For Bi2Te2Se (single layer), where does the lattice parameter a hit 4.3156 Å, to within 0.0030 Å, as we vary the share of Se replaced by S? We find out with PBE in Quantum ESPRESSO. Now, runs can be done at 0, 33.3, 66.7 and 100 %, but not at any other setting.

Beginning at 0 %, the result is 4.3335 Å. The first run lay at the limit of the available settings, and its value is too high. Of the settings left, 33.3 % is taken next. The result is 4.3175 Å. This lands close enough to 4.3156 Å, so we are done after two runs.